Among 11 crystals that contain indium, one with a formation energy of −0.20 eV/atom, within 0.04 eV/atom, is sought. Candidates are calculated one at a time with PBE in the unnamed code. Earlier calculations provide the volume per atom of every candidate, listed below.

```
candidate          volume per atom (Å³)
InAg3O2 (Pmma)                     20.0
AlGa2In3Sb6 (Cm)                   33.2
Y2Al3In3N8 (Cmm2)                  14.3
In2CN (R-3m)                       13.6
NaSrIn2 (Heusler)                  30.6
AlGa2InSb4 (Cm)                    31.6
InPt5As (P4/mmm)                   16.8
YScInN3 (P3m1)                     13.1
In4Ni6CuPd (Pmm2)                  16.5
Al3GaIn2N6 (P3m1)                  12.6
GaInSiGeO7 (P1)                    11.9
```

In earlier results for crystals that contain indium, the formation energy is mostly higher where the volume per atom is larger. Candidates are chosen accordingly.

1. First candidate: YScInN3, giving −1.05 eV/atom.
2. The result is too low, so InAg3O2 follows, with a larger volume per atom of 20.0 Å³. It yields −0.18 eV/atom.

With the result inside the tolerance of the target, this crystal is the one sought. The search took two runs.